Reaching a chosen density in MgH2 (rutile) by adjusting the pressure

This work finds, by PBE calculations with GPAW, the pressure for which the density of MgH2 (rutile) equals 1.617 g/cm³ to within 0.020 g/cm³. Runs are available at 0, 4, 8 and 16 GPa and at no intermediate values.

A first calculation at 0 GPa returns 1.432 g/cm³.

Because pressure raises the density, a result that is too low points to 4 GPa as the next setting. This run gives 1.538 g/cm³.

A straight line through the last two runs reaches the target near 7.0 GPa. The nearest available setting, 8 GPa, gives 1.629 g/cm³.

The result agrees with the target of 1.617 g/cm³ within the tolerance, and the search is complete.